**Biaxial strain in the (100) plane needed to reach a target density in Al2Cu (I4/mcm)**

At which biaxial strain in the (100) plane does the density of Al2Cu (I4/mcm) reach 4.48 g/cm³, within 0.01 g/cm³? This is answered here by calculations with HSE06 in the unnamed code. Keep in mind that runs exist only for -2.4, -1.2, 0, +1.2 and +2.4 %, so the answer must be one of these settings.

We begin at 0 %, where the calculation gives 4.41 g/cm³. Because stretching a crystal usually lowers its density, a result that is too low tells us which side to search on. The next run uses −1.2 % and gives 4.49 g/cm³. Since this lies within the tolerance, the search is finished. Between the calculated points, an interpolation places exactly 4.48 g/cm³ at roughly −1.05 %.